Our aim is a crystal with a formation energy of −2.91 eV/atom, within 0.10 eV/atom, among 12 crystals that contain lead. We calculate candidates one after the other with MACE-MPA-0 in MACE 0.3.16. The candidates and their mean nearest-neighbour distances, known from earlier calculations, appear in the table.

| candidate | mean nearest-neighbour distance (Å) |
|---|---|
| Si2Ge2SnPb (Cm) | 2.493 |
| CdPbS2 (I4/mcm) | 2.745 |
| NbRuPb2O6 (P4/mbm) | 2.117 |
| CaTi2PbO6 (R3m) | 1.995 |
| Rh2Pb2O5 (P4/mmm) | 2.167 |
| PtSnPbC (P3m1) | 2.367 |
| SiGePbO6 (P2) | 1.719 |
| HfPbO3 (I4/m) | 2.024 |
| Ca2RuPbO6 (P4/mmm) | 2.165 |
| Sc2CdPbO6 (P-6m2) | 2.122 |
| ZrSiPb2O6 (P4mm) | 2.058 |
| KLi3PbO4 (P-1) | 2.072 |

The choice follows a trend from earlier results for crystals that contain lead: where the mean nearest-neighbour distance is larger, the formation energy is mostly higher.

For Sc2CdPbO6, the first candidate, we get −2.10 eV/atom. The result is too high, so we move to a crystal with a smaller mean nearest-neighbour distance: CaTi2PbO6, with 1.995 Å. It gives −2.85 eV/atom. This crystal meets the criterion, and the search closes.